### Which of the oxygen interstitials in crystals that contain silicon has the wanted defect formation energy?

Which of 15 oxygen interstitials in crystals that contain silicon has a defect formation energy of -1.19 eV, within 0.20 eV? I calculate the defect formation energy with r2SCAN in the unnamed code, one candidate at a time. From earlier calculations I already know the maximum shift of a host atom of each candidate:

| candidate | crystal structure | defect | max. shift of a host atom (Å) |
|---|---|---|---|
| SnSiO4 | Cmmm | O interstitial, cell of 25 atoms | 0.7 |
| Si6Ge3Sn | Imm2 | O interstitial, cell of 31 atoms | 0.4 |
| Ti2MoSi6 | C222 | O interstitial, cell of 37 atoms | 0.3 |
| SiSn3C4 | P-43m | O interstitial, cell of 33 atoms | 0.6 |
| Ti3WSi8 | Amm2 | O interstitial, cell of 37 atoms | 0.3 |
| ThSiO4 | I4_1/amd | O interstitial, cell of 37 atoms | 0.5 |
| Si4GeC | P3m1 | O interstitial, cell of 25 atoms | 0.4 |
| Si2Ge3Sn | P3m1 | O interstitial, cell of 25 atoms | 0.4 |
| YScSi2O7 | C2 | O interstitial, cell of 34 atoms | 0.8 |
| Li2SiO3 | Cmc2_1 | O interstitial, cell of 49 atoms | 0.7 |
| TiSi | Pnma | O interstitial, cell of 33 atoms | 0.2 |
| W3Si5Ge | Fmm2 | O interstitial, cell of 28 atoms | 0.3 |
| Si4Sn3 | R3m | O interstitial, cell of 43 atoms | 0.4 |
| LuTiSi | P4/nmm | O interstitial, cell of 25 atoms | 0.2 |
| MgZnSiO4 | Imma | O interstitial, cell of 29 atoms | 1.1 |

Within oxygen interstitials in crystals that contain silicon, the earlier data show that a larger maximum shift of a host atom usually means a higher defect formation energy. This guides which crystal I look at next. I begin the search with the O interstitial in Ti3WSi8 and obtain a defect formation energy of -0.64 eV. Too high, so the next candidate should have a smaller maximum shift of a host atom. I pick the O interstitial in TiSi, with 0.2 Å, which gives -1.21 eV. This crystal meets the requirement, so no further candidates need to be checked.